Goal: among 10 crystals that contain barium, find one with a bulk modulus of 61.4 GPa within 5.0 GPa. The bulk modulus is computed with PET-MAD-S 1.6 in UPET 0.3.1 for one candidate after another.

I collected the mean nearest-neighbour distance of the candidates from earlier calculations in the following table.

```
candidate          structure  mean nearest-neighbour distance (Å)
Ba2AuPtAs2             P-6m2                                2.852
Ba2BrClF2             P2_1/m                                2.868
BaCd2TeC                P3m1                                2.611
Ba4P2ClF                C2/m                                3.170
BaB6                   Pm-3m                                1.954
Ba5Al9                  R-3m                                3.018
Ba3ZrSn2O9             P-3m1                                2.242
Ba2ZrHfO6             P4/mmm                                2.264
BaZrO3      cubic perovskite                                2.275
BaNaF3      cubic perovskite                                2.275
```

Earlier results for crystals that contain barium show that those with a larger mean nearest-neighbour distance mostly have a lower bulk modulus. This relation guides the choice among the candidates.

First run: Ba3ZrSn2O9, giving 154.7 GPa. That is too high, so the next candidate should have a larger mean nearest-neighbour distance. I chose Ba2BrClF2, whose mean nearest-neighbour distance is 2.868 Å. It gives 41.6 GPa. The straight line through the last two results meets the target near a mean nearest-neighbour distance of 2.758 Å, so I ran Ba2AuPtAs2, whose mean nearest-neighbour distance of 2.852 Å is the closest left. It gives 58.5 GPa. That matches the target of 61.4 GPa, and the search ends after three runs.